Which biaxial strain in the (001) plane gives ZrHfGe2O8 (I-4) a density of 7.273 g/cm³, within 0.010 g/cm³? We find out by calculation with PBEsol in Quantum ESPRESSO 7.5. Runs are available only at -1.5, -0.75, 0, +0.75 and +1.5 %.

The search starts at -0.75 %, which gives 7.332 g/cm³.

At this point the value is too high. A known fact helps here: stretching a crystal usually lowers its density. It points the search toward 0 %. The value for 0 % is 7.269 g/cm³.

This meets the target. At 0 %, the value is 7.269 g/cm³. The search took two runs.